Matching a wanted net spin moment per atom among films with (110) faces that contain palladium

Which of 12 films with (110) faces that contain palladium has a net spin moment per atom of 0.98 μB, to within 0.06 μB? We calculate the net spin moment per atom with PBE in SIESTA, one candidate at a time. Before these calculations, the structures were relaxed with a different method, PBEsol.

Earlier calculations give the following values of density of states near the Fermi level for the candidates.

```
candidate      crystal structure                    film  DOS within 0.2 eV of the Fermi level (states/eV per atom)
Fe3Pd(110)                 Fm-3m                   6.2 Å                                                      0.977
Mn2NiPd(110)                   –  8 Å, Mn at the surface                                                      0.545
Co2NiPd(110)                Pmmm                   8.3 Å                                                      1.190
Fe2CoPd(110)              P4/mmm                   3.8 Å                                                      0.860
Co3Pd2(110)               I4/mmm                   7.4 Å                                                      1.034
CoNi2Pd2(110)               I4mm                   7.4 Å                                                      1.440
Co3Pd(110)                  Pmmm                   6.2 Å                                                      1.117
CoNiPd2(110)                   –  8 Å, Co at the surface                                                      1.622
CoNiPd(110)                 I4mm                   7.3 Å                                                      1.199
MnCrNiPd(110)                  –  8 Å, Cr at the surface                                                      1.071
InNi6Pd(110)                   –  8 Å, In at the surface                                                      1.508
Ni3Pd(110)                     –  8 Å, Pd at the surface                                                      1.701
```

For films with (110) faces that contain palladium, earlier results suggest that density of states near the Fermi level and net spin moment per atom mostly move in opposite directions. A candidate with a higher density of states near the Fermi level is therefore likely to have a smaller net spin moment per atom, and we choose accordingly. First we calculate Co3Pd2(110) and find 1.25 μB. The value lies above the target. Moving to a higher density of states near the Fermi level, we calculate Co2NiPd(110), whose density of states near the Fermi level is 1.190 states/eV per atom, and get 1.18 μB. A straight line through the last two results puts the target at a density of states near the Fermi level of about 1.636 states/eV per atom. Among the crystals left, CoNiPd2(110) comes nearest, with 1.622 states/eV per atom, and it gives 0.87 μB. The last two results, joined by a straight line, reach the target at a density of states near the Fermi level of roughly 1.469 states/eV per atom. CoNi2Pd2(110), with 1.440 states/eV per atom, is the nearest candidate left, and its result is 0.81 μB. The value for CoNi2Pd2(110) lies further from the target, which the rule of thumb did not predict. So the density of states near the Fermi level is not all that matters, and we go on. We fall short of the target, so the next candidate is CoNiPd(110), with a lower density of states near the Fermi level of 1.199 states/eV per atom. Its result is 1.01 μB. This value is within the tolerance, so this crystal is the one we wanted.